### NiPd2PtGe4 (Pm): the biaxial strain in the (001) plane that gives the wanted density

At which biaxial strain in the (001) plane does the density of NiPd2PtGe4 (Pm) come to 10.2 g/cm³, within 0.1 g/cm³? This is determined with AM05 in SIESTA. No settings other than -4.5, -3, -1.5 and 0 % were considered in the runs.

Starting at -1.5 %, a value of 10.4 g/cm³ is obtained. So far the value is too high. 0 % is tried next, since stretching a crystal usually lowers its density. It gives 10.2 g/cm³. With this, the tolerance is satisfied. In total, two runs were made.